**Adjusting biaxial strain in the (100) plane to reach a target density in HfTaPd2Si4 (Pm)**

Calculations at the r2SCAN level in GPAW are used here to find at which biaxial strain in the (100) plane the density of HfTaPd2Si4 (Pm) equals 8.70 g/cm³, within 0.02 g/cm³. Runs are possible only at the following settings: -1, 0, +1 and +2 %.

At +1 %, the first result is 8.80 g/cm³. The value so far is too high. Because stretching a crystal usually lowers its density, the next run uses +2 %, which gives 8.70 g/cm³. With this result inside the tolerance, no further runs are needed.